### Finding the biaxial strain in the (110) plane that gives Sr2HfTiO6 (P4/mmm) a chosen mean nearest-neighbour distance

For Sr2HfTiO6 (P4/mmm), the question is which biaxial strain in the (110) plane brings the mean nearest-neighbour distance to 2.1911 Å within 0.0020 Å. Calculations with PBE in SIESTA were used to find out. Because the available runs cover just 0, +1.5, +3 and +4.5 %, the question can only be answered to the resolution of these settings.

A first run was made at 0 %, and the result is 2.1593 Å. It is known that stretching a crystal usually moves its atoms apart. As the result up to this point was too low, this pointed towards +3 %, which gave 2.1816 Å.

A straight line through the last two runs reaches the target at about +4.3 %. The nearest available setting is +4.5 %, which gives 2.1922 Å. Since this is within the tolerance, the search stopped at this point, having taken three runs.